## Adjusting the pressure until ZrGeO4 (P-4m2) has the required lattice parameter c

I looked for the pressure at which the lattice parameter c of ZrGeO4 (P-4m2) hits 5.23 Å (tolerance 0.02 Å), using rigid-ion Morse in LAMMPS. Runs are only available at 0, 3, 6 and 12 GPa.

I started at 0 GPa and got 5.31 Å. Pressure usually shortens the lattice parameters. With the current value too high, that points to 3 GPa, and the run there gives 5.22 Å. That is within the tolerance, so the search stops here. Interpolated, the exact value 5.23 Å falls at about 2.67 GPa.